Using PBEsol in GPAW, we look for the share of Sb replaced by P that brings the lattice parameter b of Al2SbAs (R3m) to 4.071 Å, within 0.020 Å. Now, runs can be done at 0, 33.3, 66.7 and 100 %, but not at any other setting.

First we try 0 %. That gives 4.183 Å. The first run lay at the limit of the available settings, and its value is too high. Of the settings left, 33.3 % is taken next. The result is 4.104 Å. The step was in the right direction but too small. At 66.7 %, further on, we get 4.024 Å. The target of 4.071 Å lies between the results for the neighbouring settings 33.3 % and 66.7 %, and since there is nothing available between them and neither result is within the tolerance, no setting meets the target. The closest is 33.3 %, with 4.104 Å. A straight line between the two would hit the target at about 47 %.

Below, the runs we just went through are gathered into a single table, kept in the order they were done.

```
share replaced (%)  b (Å)
0                   4.183
33.3                4.104
66.7                4.024
```